The question is at which share of Zn replaced by Mg the volume per atom of ZnO (wurtzite) reaches 11.884 Å³, within 0.004 Å³. Calculations with PET-OMAD-S in UPET 0.3.1 provide the answer. Only the settings 0, 25, 50, 75 and 100 % can be examined, as the runs are restricted to these values.

The first calculation, at 0 %, gives 11.810 Å³.
With the first run placed at one end of the range of settings and its result too low, the remaining candidates all lay on one side, and the following run, at 25 %, gave 11.836 Å³.
According to a linear estimate from the last two runs, the target lies near 71 %. At 75 %, the nearest setting available, the calculation yields 11.885 Å³.
This lies within the tolerance, and the search ended there.